Determination of the biaxial strain in the (0001) plane at which BN (P-6m2) attains a prescribed band gap

For BN (P-6m2), the biaxial strain in the (0001) plane is sought at which the band gap amounts to 4.254 eV, with a tolerance of 0.009 eV. Calculations with rev-vdW-DF2 in VASP serve to find it. The settings open to calculation are restricted to -1.6, -0.8, 0, +0.8 and +1.6 %.

The first run, at 0 %, gives 4.294 eV. The result lies above the target, and one run does not indicate the direction of change. A second run is therefore made at −1.6 %, giving 4.380 eV. A straight line through the last two runs reaches the target at about +0.74 %. The nearest available setting is +0.8 %, which gives 4.248 eV. This value lies within the tolerance of the target, so the search is concluded after three runs.